### Determination of the biaxial strain in the (100) plane that gives TaMo (Cmmm) a prescribed density

Calculations with EAM in LAMMPS are used to find the biaxial strain in the (100) plane at which the density of TaMo (Cmmm) comes to 13.72 g/cm³, allowing a deviation of 0.01 g/cm³. Calculations can be performed only at the following settings: 0, +0.75, +1.5 and +2.25 %.

The search begins at +2.25 %, where the value obtained is 13.53 g/cm³. The value obtained so far is too low. Since stretching a crystal usually lowers its density, the next run is made at +0.75 %, which gives 13.72 g/cm³. With 13.72 g/cm³ at +0.75 %, the target is met after two runs.